**What share of Ni replaced by Co brings the net spin moment per atom of LaNi5 (P6/mmm) to a target value**

Which share of Ni replaced by Co brings the net spin moment per atom of LaNi5 (P6/mmm) to 0.76 μB, give or take 0.05 μB? The calculations below, done with PBEsol in VASP 6.6.1, settle it. The available runs are at 0, 20, 60, 80 and 100 %, and computing at any other setting was not possible.

First try: 20 %, which gives 0.42 μB.

The result falls short, but one point can't tell which way to move. At 0 %, the second run gives 0.21 μB.

Drawing a straight line through the last two points puts the target near 52 %. At 60 %, the closest setting available, the result is 0.78 μB.

That matches 0.76 μB within tolerance, so the search is done.